The question was at which biaxial strain in the (001) plane the minimum direct gap of Na2S (antifluorite) would come to 3.58 eV, with a tolerance of 0.01 eV. Calculations with HSE06@PBE in GPAW 26.7.0 were used to answer it. The calculations started from crystal structures that had been relaxed with PBEsol. Calculations were possible only at -2, -1, 0, +1 and +2 %, so the search was restricted to these settings.

We started at 0 %, which gave 3.50 eV. The value was below the target. Since a single run gave no direction, we tried -2 % next, which gave 3.58 eV. This was within the tolerance, and the search ended there.